**Finding the thickness of a film with (11-20) faces that gives Si2GeC (R3m) a target mean nearest-neighbour distance**

Target: a mean nearest-neighbour distance of 1.9982 Å for Si2GeC (R3m), to within 0.0010 Å, by varying the thickness of a film with (11-20) faces. Calculations were done with PBEsol in GPAW 26.7.0. We can carry out calculations at 5, 6.7, 8.4 and 10 Å, and at no other settings.

A first calculation at 6.7 Å yields 2.0056 Å. The value lies above the target, so a second point at 5 Å was calculated to fix the direction. It gives 1.9984 Å. This is close enough to 1.9982 Å, and the search ends after two runs.